**Solving for number of layers: the band gap of PtO2 (CdI2 type)**

The task: find the number of layers at which PtO2 (CdI2 type) has a band gap of 1.312 eV, to within 0.020 eV. We compute with LDA in Quantum ESPRESSO. The calculations start from structures already relaxed with r2SCAN+D3(BJ). Only 1, 2, 3 and 4 layers are available as settings for the runs.

A first run at 1 layer returns 1.648 eV. The run at the extreme setting returns a value above the target. This leaves settings on one side only, and the next candidate there is 3 layers. It yields 1.354 eV. We continue in the same direction to 4 layers and get 1.314 eV. This matches the target 1.312 eV within the tolerance, so no further run is needed. The search uses three runs.